**Ga2InN3 (Cmc2_1) and the share of N replaced by As needed for a target lattice parameter a**

We look for the share of N replaced by As that brings the lattice parameter a of Ga2InN3 (Cmc2_1) to 4.04 Å, within 0.04 Å, using PBE calculations in VASP 6.6.1. Only the settings 0, 16.7, 50, 83.3 and 100 % are available for calculation.

The first run, at 50 %, gives 3.73 Å. We are below the target but cannot yet tell which way to move, so the next run uses 83.3 % and returns 4.02 Å. The value falls inside the tolerance around the target, which ends the search after two runs.